**Dependence of the strain normal to the plane of CdTe (zinc blende) on biaxial strain in the (001) plane**

Question: at which biaxial strain in the (001) plane does the strain normal to the plane of CdTe (zinc blende) reach -1.20 %, within 0.30 %? The answer is obtained from PBEsol calculations in CP2K. Calculations are available only at -2, -1, +1 and +2 %.

Run 1: -2 %, result 2.63 %. The result is too high. The next setting, +1 %, was taken on the side indicated by the fact that a crystal that is stretched in a plane usually gets thinner across it. It gave -1.35 %. This meets the target within the tolerance. No further runs were made.